This section asks what biaxial strain in the (010) plane brings the density of ZrTi2PdSi4 (Pm) to 5.486 g/cm³. A tolerance of 0.009 g/cm³ applies, and the calculations use PBEsol in VASP. Calculations are available only at 0, +0.8, +1.6 and +2.4 %.

At 0 %, the first calculation gives 5.548 g/cm³.

The value so far is too high. It is known that stretching a crystal usually lowers its density. The next run therefore uses +0.8 %, which gives 5.502 g/cm³.

The value moved toward the target but did not reach it. A run further along, at +2.4 %, gives 5.410 g/cm³.

The target lies between the results at +0.8 % and +2.4 %. The next run is therefore at +1.6 %, between the two. It gives 5.455 g/cm³.

Between +0.8 % and +1.6 % there is no further setting to try. The target of 5.486 g/cm³ lies between their results, yet both miss the tolerance. The nearer result, 5.502 g/cm³, belongs to +0.8 %. A linear estimate puts the crossing at about +1.07 %.